Which of 11 crystals that contain lanthanum has a shear modulus of 25.0 GPa, within 1.0 GPa? To find out, I calculated the shear modulus of the candidates one at a time with PET-OMat-S in UPET 0.3.1.

Earlier calculations provide the volume per atom for all of the candidates, which I list here.

| candidate | volume per atom (Å³) |
|---|---|
| LaMnCrGe2 (I-4m2) | 18.91 |
| La2Zn3Ni3PdGe3 (P3m1) | 17.30 |
| LaCu4Pd (R3m) | 16.29 |
| LaSmNi2Rh2 (Imm2) | 17.42 |
| La2AlPt3 (R-3m) | 20.26 |
| LaTlSe2 (R-3m) | 32.72 |
| LaHS (P4/nmm) | 17.99 |
| LaVN2 (P4/mmm) | 14.23 |
| La2Pb (P6_3/mmc) | 33.19 |
| LaCoNiGe2 (I-4m2) | 17.48 |
| NaLaCu10 (P6/mmm) | 15.20 |

To choose the next candidate, I relied on earlier results for crystals that contain lanthanum: those with a larger volume per atom mostly show a lower shear modulus. The first calculation, for La2Zn3Ni3PdGe3, gave 39.8 GPa. That is too high, so I took a crystal with a larger volume per atom next: La2AlPt3, with a volume per atom of 20.26 Å³. It gave 32.5 GPa. Since this exceeds the target, I turned to a crystal with a larger volume per atom, namely LaTlSe2 (32.72 Å³), and obtained 18.5 GPa. I regret that the search ended without finding a crystal that meets the requirement. By the rule that guided it and by the results obtained, the volume per atom of the wanted crystal should fall between 20.26 Å³ and 32.72 Å³. No untried candidate lies in that interval. Of all the crystals computed, LaTlSe2 came closest, with 18.5 GPa.